We seek, among 12 crystals of three elements, a crystal whose minimum direct gap is 2.3 eV, to within 0.1 eV. Candidates are calculated one after another with revPBE in Quantum ESPRESSO. Before these calculations, the structures were relaxed with PBEsol.

For each candidate, the mean atomic mass is known in advance, as listed below.

| candidate | structure | mean atomic mass (u) |
|---|---|---|
| K2PtCl4 | P4/mmm | 59.3 |
| SrMg2Sb2 | P-3m1 | 76.0 |
| ScInN2 | P-4m2 | 46.9 |
| LaCrO3 | R-3c | 47.8 |
| CuScO2 | P6_3/mmc | 35.1 |
| AlIn2P3 | Imm2 | 58.3 |
| GaInN2 | Cm | 53.1 |
| TiSiO4 | P6_3mc | 23.3 |
| Pb2TeSe | R-3m | 155.2 |
| KAgCl2 | Cm | 54.5 |
| AlCuO2 | P6_3/mmc | 30.6 |
| B6PN5 | R3 | 13.8 |

Among crystals of three elements, a higher mean atomic mass has in earlier results mostly gone together with a smaller minimum direct gap. The search draws on this tendency.

We begin with AlCuO2, which gives 2.5 eV. The value lies above the target. A higher mean atomic mass is called for, and CuScO2, at 35.1 u, gives 2.3 eV. The result falls within the tolerance around the target. This crystal is therefore the one looked for, found after two runs.